**The volume per atom of ThGeSe (I4/mmm) as we varied the strain along [100] under uniaxial stress**

We used UPET 0.3.1 with PET-OMat-S to work out which strain along [100] under uniaxial stress gave ThGeSe (I4/mmm) a volume per atom of 24.515 Å³, allowing 0.030 Å³ either way. Only the settings -2.4, -1.2, 0, +1.2 and +2.4 % are admissible for the calculations.

Our first try was at 0 %, which came out at 24.379 Å³. At this point the value was too low. We knew that stretching a crystal usually gives it more volume, so we moved to +2.4 %, which gave 24.672 Å³. The linear estimate from the last two runs put the target at about +1.1 %, so we went to +1.2 %, the nearest available setting. That gave 24.526 Å³. That landed within the tolerance, which ended the search.